Using PET-OMat-S in UPET, we look through 11 crystals that contain titanium one by one for an elastic constant C11 of 534.21 GPa, within 10.00 GPa. The table below lists the volume per atom for each candidate, taken from earlier calculations.

| candidate | structure | volume per atom (Å³) |
|---|---|---|
| Ca2TiNiO6 | P4/mmm | 11.130 |
| TiCoAg2 | P4mm | 15.793 |
| TiAs | P6_3/mmc | 17.456 |
| TiTaVC3 | P3m1 | 10.168 |
| KScTi2O6 | P4/mmm | 11.573 |
| TiMnP2 | P-3m1 | 14.515 |
| TiBeCo2 | Heusler | 10.879 |
| Hf2TiC3 | I4/mmm | 11.838 |
| Hf2Ti2N3 | R3m | 12.072 |
| Li2TiCoAs2 | P-4m2 | 15.977 |
| TiN | rock salt | 9.624 |

The choice is guided by earlier results for crystals that contain titanium, in which candidates with a larger volume per atom mostly have a lower elastic constant C11.

1. For TiTaVC3, the first candidate, the calculated elastic constant C11 is 517.35 GPa.
2. The result is too low. Choosing a smaller volume per atom, we take TiN, whose volume per atom is 9.624 Å³, and get 531.12 GPa.

This crystal is the one sought, which ends the search after two runs.